Which biaxial strain in the (001) plane gives RuO4 (C2/c) a band gap of 4.95 eV? A result within 0.01 eV counts as a hit. Runs are made with G0W0@r2SCAN in VASP 6.6.1. The crystal structures were relaxed beforehand with r2SCAN+D3(BJ). The runs are limited to -1, 0, +1 and +2 %.

We start at +1 %. The result is 4.90 eV. We are below the target. With one run, the trend is unknown. The next run is at -1 % and gives 4.79 eV. Draw a straight line through the last two results. It meets the target near +1.9 %. The closest setting we can use is +2 %, which gives 4.95 eV. The result agrees with 4.95 eV within the tolerance. The search ends after three runs.